This section searches 11 crystals of space group P3m1 that contain sulfur for a crystal with a minimum direct gap of 2.25 eV, to within 0.09 eV. Each candidate in turn is calculated in GPAW with GLLB-SC. Relaxation of the crystal structures had been carried out with PBE before the present calculations. Each candidate's mean atomic mass is known beforehand and appears in the table below.

```
candidate   mean atomic mass (u)
Zn3SeS2                       57
ZnCd2SeS2                     72
MgZnCdS3                      50
MgZn2SeS2                     50
SnPb2SeS2                    113
MgZn2Hg3S6                    79
ZnCd2S3                       64
Pb8Te3Se4S                   149
Be3HgS4                       44
MgHg2SeS2                     95
Mg3Se2S                       44
```

Within crystals of space group P3m1 that contain sulfur, earlier results show the minimum direct gap mostly falling as the mean atomic mass rises, so that a higher mean atomic mass points to a smaller minimum direct gap. This guides the selection.

1. The search starts with MgZn2SeS2. Its minimum direct gap is 3.09 eV.
2. Above the target as it is, this result calls for a crystal with a higher mean atomic mass. The choice falls on ZnCd2SeS2, with 72 u, which gives 1.49 eV.
3. According to a straight line through the two most recent results, the target corresponds to a mean atomic mass of about 62 u. Of the crystals not yet calculated, ZnCd2S3, with 64 u, lies nearest, and it gives 2.38 eV.

In this case the search yields no crystal that meets the requirement. According to the calculations and the rule that directed the choice of candidates, the mean atomic mass sought lies between 64 u and 72 u. None of the untried crystals has a value there. The closest of the results, 2.38 eV, was obtained for ZnCd2S3 in the course of three runs.